The question is which of 10 crystals that contain gallium reaches a mean nearest-neighbour distance of 1.873 Å, with a tolerance of 0.020 Å. Candidates are calculated individually with LDA in CP2K. For each candidate, the mean atomic mass is available in advance:

\begin{tabular}{lrr}
\hline
candidate & structure & mean atomic mass (u) \\
\hline
GaInSe2 & P3m1 & 85.62 \\
Al3GaSb2AsP & Pm & 62.51 \\
GaIn2P3 & I-4m2 & 65.38 \\
GaIn2As3 & I-4m2 & 87.35 \\
AlGa2InSe6 & R3 & 75.51 \\
GaF3 & ReO3 type & 31.68 \\
Al2Ga3InAs6 & P3m1 & 68.96 \\
Ga2InSbN4 & P-42m & 54.01 \\
ScGa2InN4 & P-42m & 44.41 \\
ScAl6Ga3In2P12 & P1 & 42.39 \\
\hline
\end{tabular}

Among crystals that contain gallium, a higher mean atomic mass has mostly gone with a larger mean nearest-neighbour distance in earlier results. The choice of candidates follows this trend. AlGa2InSe6 is calculated first and gives 2.529 Å. Since the value is above the target, a crystal with a lower mean atomic mass is chosen next. This is GaF3 (31.68 u), which gives 1.873 Å. This is within the tolerance. The search ends after two runs with this crystal.